This search targets a volume per atom of 9.312 Å³ (within 0.020 Å³) for Mg3ZnO4 (P4/mmm), varying the pressure. All runs use PBEsol in VASP. Runs can be performed at 0, 2.5, 5 and 10 GPa, but not at any intermediate setting.

We start at 0 GPa, which gives 9.446 Å³.

The value we have is too high, and pressure lowers the volume per atom. This places the next run at 2.5 GPa, which returns 9.310 Å³.

That result meets the target of 9.312 Å³ within the tolerance, and we stop after two runs.

Between the calculated points, a value of exactly 9.312 Å³ corresponds to about 2.46 GPa.